The question addressed is at which pressure the Grüneisen parameter of ZnTe (zinc blende) comes to 0.839, within 0.020. It is answered with PET-OMAD-S calculations in UPET 0.3.1. Calculations can be carried out at 0, 1.5, 3 and 4.5 GPa and at no other settings.

A value of 0.451 results from the initial run at 4.5 GPa.

The first run was made at one end of the available settings, and its value was too low. Only settings on one side remain, so 3 GPa was run next. It gave 0.637.

By linear estimate, the target should be reached at about 1.4 GPa. The next run is therefore made at 1.5 GPa, which gives 0.743.

A linear estimate from the last two runs places the target at about 0.1 GPa. The run is made at 0 GPa, the nearest available setting, and gives 0.837.

The target of 0.839 is thereby met within the tolerance. No further runs are needed.

The runs are summarized in the following table in order of execution.

```
pressure (GPa)  Grüneisen parameter at 300 K
4.5                                    0.451
3                                      0.637
1.5                                    0.743
0                                      0.837
```